Among 9 crystals of space group P-4m2 that contain sulfur, one with a density of 3.122 g/cm³, within 0.070 g/cm³, was sought. Candidates were calculated one after another with MACE-MPA-0+D3(BJ), using MACE.

The candidates are listed below with their known mean atomic mass.

| candidate | mean atomic mass (u) |
|---|---|
| CdHgS2 | 94 |
| CdZnS2 | 60 |
| InAgS2 | 72 |
| Zn2SeS | 60 |
| MgCdS2 | 50 |
| Cd2TeS | 96 |
| In2CuAgS4 | 66 |
| LiGaS2 | 35 |
| Zn2TeS | 73 |

Earlier results for crystals of space group P-4m2 that contain sulfur showed that those with a higher mean atomic mass mostly had a higher density, and this guided the choice of candidates.

1. For the first candidate, Zn2TeS, the result was 5.062 g/cm³.
2. To bring the value down, LiGaS2 was calculated next, its mean atomic mass being 35 u and thus lower. The result was 3.080 g/cm³.

With this result the crystal sought was found, and no further candidates were calculated.